Which of these 12 crystals of space group R3m that contain nitrogen has a basal-plane product of resistivity and mean free path of 10.340 ×10⁻¹⁶ Ω m², within 0.100 ×10⁻¹⁶ Ω m²? The basal-plane product of resistivity and mean free path is calculated with r2SCAN in the unnamed code, one candidate at a time. Earlier calculations have already provided the Fermi velocity for all candidates. They are:

```
candidate  mean Fermi velocity (×10⁵ m/s)
TiNbCN                                6.5
TaMoN                                 3.7
RuWN                                  3.5
HfTaCN                                7.8
Ti2SiN                                5.8
Ti2GaN                                3.7
TaNbCN                                8.2
TiWN                                  4.1
TaMoCN                                5.8
ZrNbCN                                6.7
TiTaCN                                6.8
ZrHfCN                                8.8
```

Among crystals of space group R3m that contain nitrogen, a higher Fermi velocity has mostly gone with a smaller basal-plane product of resistivity and mean free path in earlier results, and the search uses that as a guide.

Starting with RuWN, we get 10.553 ×10⁻¹⁶ Ω m². The result is above the target, so the next candidate should have a higher Fermi velocity. TaMoN, with 3.7 ×10⁵ m/s, comes out at 10.603 ×10⁻¹⁶ Ω m². Against the rule of thumb, TaMoN moved the result away from the target. The Fermi velocity clearly isn't the whole story, so the search goes on. Since that is too high, we pick Ti2SiN, whose Fermi velocity is higher at 5.8 ×10⁵ m/s. Its result is 10.069 ×10⁻¹⁶ Ω m². The last two results, joined by a straight line, point to a Fermi velocity near 4.7 ×10⁵ m/s. Of the remaining crystals, TiWN fits best (4.1 ×10⁵ m/s). Its result is 10.345 ×10⁻¹⁶ Ω m². That fits, so the search stops with this crystal.